The task: find, among 12 crystals of two elements, a crystal whose maximum zone-centre phonon frequency without LO shift comes within 20 cm⁻¹ of 128 cm⁻¹. ABINIT computes one candidate after the other with PBE.

Each candidate's volume per atom comes from earlier calculations and appears in the table below.

| candidate | structure | volume per atom (Å³) |
|---|---|---|
| ZnO | rock salt | 10.1 |
| GaSb | zinc blende | 30.1 |
| InAs | zinc blende | 29.7 |
| ZrO2 | P4_2/nmc | 11.6 |
| CaF2 | fluorite | 13.9 |
| TiO2 | P4_2/nmc | 10.2 |
| AgCl | zinc blende | 27.9 |
| GaN | zinc blende | 11.8 |
| ScP | rock salt | 18.7 |
| GaAs | zinc blende | 23.7 |
| Ga2O3 | R-3c | 10.0 |
| GaP | zinc blende | 20.9 |

Among crystals of two elements, a larger volume per atom mostly goes with a lower maximum zone-centre phonon frequency without LO shift, according to earlier results. The search uses this to pick its next candidate. The first candidate is GaN, and its maximum zone-centre phonon frequency without LO shift comes out at 518 cm⁻¹. To bring the value down, we try AgCl, with a volume per atom of 27.9 Å³, which is larger. It returns 123 cm⁻¹. With that, the search finds its crystal and ends.